The volume per atom of LaCuO2 (R-3m) is to be brought to 15.594 Å³, within 0.200 Å³, by a suitable choice of share of La replaced by Y. The calculations use PBEsol in the unnamed plane-wave code. Runs are possible at 0, 33.3, 66.7 and 100 %, and not at any setting in between.

At 66.7 %, the first run yields 15.893 Å³.

With the result too high and only one point so far, a second run at 100 % is needed. It yields 15.052 Å³. Between 66.7 % and 100 %, two neighbouring settings, the result passes the target of 15.594 Å³, yet neither run lands within the tolerance. The best available setting is 66.7 %, which gives 15.893 Å³. Joining the two results with a straight line suggests about 79 %.